Density of Al2Ga2In3P7 (R3m) as a function of biaxial strain in the (10-10) plane

At which biaxial strain in the (10-10) plane does the density of Al2Ga2In3P7 (R3m) reach 3.745 g/cm³, within 0.009 g/cm³? PET-OMat-S calculations in UPET 0.3.1 are used to find out. Runs are available only at -1.2, 0, +1.2 and +2.4 %.

At 0 %, the starting point, the result is 3.862 g/cm³.

The result so far is too high. Since stretching a crystal usually lowers its density, the next run uses +1.2 %, which gives 3.801 g/cm³.

From the last two runs, a straight line places the target at roughly +2.3 %, so the nearest available setting, +2.4 %, is run next and gives 3.739 g/cm³.

The value falls inside the tolerance, and the search ends here.